### Choice of the strain along [001] under uniaxial stress for a prescribed minimum direct gap of LiLa4AuO8 (Cmmm)

We determine the strain along [001] under uniaxial stress at which the minimum direct gap of LiLa4AuO8 (Cmmm) reaches 3.35 eV within 0.01 eV, using HSE06@PBE calculations in GPAW 26.7.0. The calculations used structures relaxed at the PBEsol level. Calculations are available only at the following settings: 0, +1.5, +3 and +4.5 %.

The search starts at 0 %, giving 3.44 eV. With the first result, obtained at the end of the range, exceeding the target, the remaining candidates all lie on one side. +1.5 % follows and yields 3.41 eV. From a straight line through the last two runs, the target lies at about +4.5 %. The run at +4.5 %, the closest available setting, gives 3.35 eV. As this is within tolerance of the target value, no further runs are needed.